The target is a shear modulus of 28.0 GPa, with a tolerance of 0.9 GPa, and the candidates are 9 crystals that contain mercury. Their shear modulus is calculated one by one with SevenNet-0 in SevenNet.

Earlier calculations give the formation energy for each candidate, as shown in the following table.

| candidate | structure | formation energy (eV/atom) |
|---|---|---|
| CaHgSO | P6_3mc | −1.4052 |
| CdHgTeS | R3m | −0.3418 |
| ZnCd2HgS4 | Cm | −0.5400 |
| Ca2Hg3Si | R-3m | −0.2834 |
| HgPbTeSe | R3m | −0.3043 |
| Mn5HgSe2S4 | P3m1 | −0.4072 |
| Zn2Hg2Te3Se | Pm | −0.3504 |
| Ca3Cu2HgO6 | P2/m | −1.6608 |
| Rb2CdHgF6 | Fm-3m | −2.1947 |

Earlier results suggest a useful rule for crystals that contain mercury: where the formation energy is higher, the shear modulus is mostly lower. The search followed this rule in choosing candidates.

Starting with HgPbTeSe, the calculated shear modulus is 4.8 GPa.

The value falls short of the target, and the search therefore moves to a lower formation energy. For CaHgSO, with a formation energy of −1.4052 eV/atom, the result is 28.1 GPa.

This crystal therefore meets the target of 28.0 GPa, and no further candidates need to be examined.